### Adjusting the biaxial strain in the (0001) plane to reach a target volume per atom in Si2Ge3Sn (P3m1)

At which biaxial strain in the (0001) plane does the volume per atom of Si2Ge3Sn (P3m1) reach 25.06 Å³, within 0.06 Å³? To answer this I ran calculations with PBE in CP2K. As it stands, we can compute results at 0, +1, +2 and +3 % and at no other settings.

A first run at 0 % gave a value of 24.71 Å³. It is known that stretching a crystal usually gives it more volume. As the value was too low, the next run used +2 %, and the result was 25.50 Å³. A linear estimate from the last two runs places the target at about +0.9 %. I ran the nearest available setting, +1 %, and obtained 25.09 Å³. With this result the target is met within the tolerance, after three runs.